# Determination of the share of Mg replaced by Ca at which Mg3CdI2N2 (Cmm2) attains a prescribed formation energy

For Mg3CdI2N2 (Cmm2), the share of Mg replaced by Ca is sought at which the formation energy amounts to -0.84 eV/atom, with a tolerance of 0.02 eV/atom. Calculations with PET-OMat-S in UPET serve to find it. The settings open to calculation are restricted to 0, 33.3, 66.7 and 100 %.

A first calculation is made at 66.7 %, giving -0.72 eV/atom.

The value obtained is too high. To establish which way to go, a further run is carried out at 33.3 %, which yields -0.65 eV/atom.

The direction of the last step must be reversed, and the run at 100 %, on the other side, gives -0.84 eV/atom.

This value lies within the tolerance of the target, so the search is concluded after three runs.